## Determination of the biaxial strain in the (001) plane that yields a prescribed static permittivity in Zr2BrN2Cl (Pmm2)

The aim is a static permittivity of 19.65 for Zr2BrN2Cl (Pmm2), with a tolerance of 0.20. The required biaxial strain in the (001) plane is located by a series of PBE+D3(BJ) calculations in VASP 6.6.1. The settings considered here are restricted to -0.8, 0, +0.8 and +1.6 %.

At 0 %, a value of 17.19 is obtained. As the value lies below the target and one run alone does not indicate the trend, −0.8 % is tried next, giving 16.32.

A linear estimate from the last two runs places the target near +2.26 %. The closest setting available is +1.6 %, and it yields 19.59. The target is thus reached within the tolerance, and the search was completed after three runs.

In the table below, the runs are reproduced in the order in which they were made.

| strain (%) | static relative permittivity |
|---|---|
| 0 | 17.19 |
| −0.8 | 16.32 |
| 1.6 | 19.59 |